At which strain along [100] under uniaxial stress does the density of Ba2SnPbO6 (P4/mmm) reach 7.704 g/cm³, within 0.006 g/cm³? This section answers the question with PBEsol calculations in VASP 6.6.1. Calculations are available at -1.5, -0.75, 0, +0.75 and +1.5 % and at no other settings.

As a starting point, we take 0 %. The result is 7.732 g/cm³. At this point the value is too high. It is known that stretching a crystal usually lowers its density, so the search moves to +1.5 %. The result there is 7.671 g/cm³.

From the last two runs, a linear estimate gives about +0.69 %. The run at +0.75 %, the nearest setting available, yields 7.702 g/cm³. With this result close enough to 7.704 g/cm³, the search ends after three runs.